Finding the biaxial strain in the (0001) plane at which SrMgSe2 (R-3m) reaches a given minimum direct gap

We want to find the biaxial strain in the (0001) plane that brings the minimum direct gap of SrMgSe2 (R-3m) to 4.67 eV, with a tolerance of 0.01 eV, using GLLB-SC calculations in GPAW. We start from structures that had already been relaxed with PBEsol. The setting cannot be varied freely here, because results can be obtained at -1.5, -0.75, 0, +0.75 and +1.5 % and at no other values.

We begin at 0 % and obtain 4.53 eV. The result falls short of the target. To learn which way to go, we add a run at +0.75 %, which yields 4.44 eV. A linear estimate from the last two points puts the target at roughly -1.17 %, so the next run is at -1.5 %, the nearest setting we can use. It yields 4.69 eV. Since the target falls between the values at -1.5 % and 0 %, we try -0.75 %, a setting in between, and obtain 4.62 eV. The search therefore ends without a setting that satisfies the tolerance. Between the neighbouring settings -1.5 % and -0.75 % the result passes through the target of 4.67 eV, but neither run lands close enough to it. The best we can offer is -1.5 %, with 4.69 eV. Interpolating linearly between the two results, we would expect to reach the target at about -1.29 %.